For CsAuI3 (I4/mmm), the aim is an in-plane stress of -0.38 GPa, within 0.03 GPa, and the biaxial strain in the (100) plane needed for it is sought through calculations with PBE in VASP. Runs could be performed at -2.4, -1.2, +1.2 and +2.4 % and at no other settings.

A first calculation at +2.4 % gives 0.28 GPa. The value so far was too high. Since more stretching needs more tensile stress, the next run moved to -1.2 %, which gave -0.18 GPa.

The last two runs, joined by a straight line, point to about -2.8 %. The closest available setting, -2.4 %, gives -0.39 GPa. That result is within the tolerance, and no further runs were needed.